**Matching a chosen mean nearest-neighbour distance within a set of crystals of three elements**

We calculate the mean nearest-neighbour distance of 10 crystals of three elements with PET-OMat-S in UPET, one candidate at a time, until one comes within 0.02 Å of 2.81 Å.

The following table gives the mean atomic mass of each candidate, known before the search starts.

```
candidate,structure,mean atomic mass (u)
Li6CoBi2,P-62m,57.6
Lu2BiSb,R-3m,170.2
Y2InN3,C2/c,55.8
Mo3AsP2,P-62c,70.8
CoNiB2,Pmn2_1,34.8
Zn5HgS6,P3m1,60.0
DyNiSb,P4_2/mmc,114.3
Hf2PbC,P6_3/mmc,144.0
Ru2SiGe,P4/mmm,75.7
TiNbCu2,Pmmm,67.0
```

Earlier results for crystals of three elements show that those with a higher mean atomic mass mostly have a larger mean nearest-neighbour distance. This guides which candidate to try next.

To begin, we calculate Y2InN3 and obtain 2.40 Å. We need to go up, so we try DyNiSb, whose mean atomic mass of 114.3 u is higher. The calculation gives 2.80 Å. This crystal meets the target within the tolerance. The search took two runs in total.